Calculations with r2SCAN, carried out in VASP, are used to find the pressure at which NaAuBr2 (R-3m) has a mean nearest-neighbour distance of 2.9025 Å, to within 0.0020 Å. At settings other than 0, 0.5, 1 and 2 GPa, no runs could be done.

The search begins at 0 GPa, where the result is 2.9150 Å.

The current result is too high, and pressure usually brings the atoms closer together. This fixes the side on which the next setting is chosen. At 0.5 GPa the calculation gives 2.9034 Å.

With this value the tolerance is met, and the search is complete.